## Matching a set maximum zone-centre phonon frequency without LO shift within a group of crystals that contain indium

A maximum zone-centre phonon frequency without LO shift of 144.01 cm⁻¹, within 20.00 cm⁻¹, is sought among 11 crystals that contain indium. Candidates are calculated one after another with PET-OMAD-S in UPET 0.3.1. The mean atomic mass is already available for each candidate. It is shown in the table.

| candidate | mean atomic mass (u) |
|---|---|
| In2Au (CdI2 type) | 142 |
| InPd (CsCl type) | 111 |
| In2SbN (P-4m2) | 91 |
| Al2Ga3InN6 (Cm) | 38 |
| In2CdSe4 (I-4) | 94 |
| Ga3In2As3N2 (Imm2) | 69 |
| Al2Ga2InAs5 (I-4m2) | 68 |
| Al2In3SbN4 (Cm) | 58 |
| InBiS (P3m1) | 119 |
| In6SbAs4P (P3m1) | 95 |
| AlIn2Sb2As (I-4m2) | 96 |

The search was guided by earlier results for crystals that contain indium. In these, the maximum zone-centre phonon frequency without LO shift is mostly lower where the mean atomic mass is higher.

The first calculation, for Al2In3SbN4, gives 672.53 cm⁻¹. The value is too high. The search moves to a higher mean atomic mass. InBiS, with 119 u, gives 252.93 cm⁻¹. A straight line through the last two results puts the target at a mean atomic mass of about 135 u. Of the remaining candidates, In2Au comes nearest, with 142 u. It gives 148.23 cm⁻¹. This is the crystal that was looked for. No further crystals were checked.